### Biaxial strain in the (001) plane as a control on the effective electron mass of CO2 (P4_12_12)

For CO2 (P4_12_12), the question is which biaxial strain in the (001) plane yields an effective electron mass of 1.094 mₑ within 0.010 mₑ. Calculations with PBEsol+D3, carried out in GPAW 26.7.0, provide the answer. Before these calculations, the crystal structures had been relaxed with PBEsol. No settings other than -3.6, -2.4, -1.2 and 0 % were considered in the runs.

We begin at 0 %, where the calculation yields 1.208 mₑ. With the extreme setting already giving too high a value, the search can only proceed in one direction. The next run therefore uses −2.4 %, and the value it gives is 1.024 mₑ.

Fitting a straight line to the last two results gives an estimate of about −1.5 %. The nearest available choice is −1.2 %, where the calculation returns 1.093 mₑ. The run at −1.2 % gives 1.093 mₑ, which meets the target of 1.094 mₑ. In total, three runs were needed.